Selecting among crystals that contain arsenic by Fermi velocity

The aim was to identify which of 10 crystals that contain arsenic had a Fermi velocity of 1.855 ×10⁵ m/s within 0.200 ×10⁵ m/s. Candidates were calculated one after the other with LDA in CP2K. The calculations were carried out on structures relaxed with PBEsol. The following table contains the mean atomic mass of all candidates, which was known in advance.

| candidate | mean atomic mass (u) |
|---|---|
| CrFeAs2 (P-3m1) | 64.42 |
| MnCrAsP (P3m1) | 53.21 |
| AgAsPI (Pmm2) | 85.17 |
| In2AsN (R3m) | 79.64 |
| AlInSbAs (R3m) | 84.62 |
| CrFeAsP (P3m1) | 53.43 |
| Ni2SbAs (P-6m2) | 78.52 |
| CrNiAs2 (P-3m1) | 65.13 |
| CaMnAsBr (Pmm2) | 62.46 |
| CrCoAsP (P3m1) | 54.21 |

Previous results on crystals that contain arsenic showed the mean atomic mass and the Fermi velocity mostly rising together, those with a higher mean atomic mass having a higher Fermi velocity. This guided the search. For CrNiAs2, calculated first, the Fermi velocity came out as 2.430 ×10⁵ m/s. To lower the result, we selected CrFeAs2, whose mean atomic mass of 64.42 u was lower, and obtained 1.682 ×10⁵ m/s. The search among crystals ended here, as this candidate matched the target within the tolerance.